Target: a minimum direct gap of 2.57 eV for TiSi2C3 (P3m1), within 0.01 eV. Setting varied: strain along [0001] under uniaxial stress. Method: B3PW91 in VASP 6.6.1. The structures used here were first relaxed with r2SCAN. The tabulated values were then calculated on those fixed structures. Only the settings -3, -2, -1 and 0 % can be used here, so any value in between has to be judged from these runs.

Run 1 is at 0 % and yields 2.42 eV. We began at the edge of the range of settings, and the value fell short. The search can only continue on the remaining side, and the next candidate is -1 %, giving 2.47 eV. Drawing a straight line through the last two results, the target falls at about -3.0 %. The nearest setting we can use is -3 %. It gives 2.57 eV. This falls inside the tolerance, so no further runs are needed. In total the search took three runs.